Using r2SCAN in VASP 6.6.1, I searched for the thickness of a film with (010) faces at which the calculated density of states near the Fermi level of TiNbB2 (Amm2) equals 0.662 states/eV per atom to within 0.002 states/eV per atom. Calculations can be carried out only at the following settings: 4.9, 6.5, 8.2 and 9.8 Å.

I began at 8.2 Å and obtained 0.657 states/eV per atom.

With the result below the target and no direction yet known, I tried 6.5 Å next, which gave 0.662 states/eV per atom. This is close enough to 0.662 states/eV per atom to fall within the tolerance, so no further runs were needed.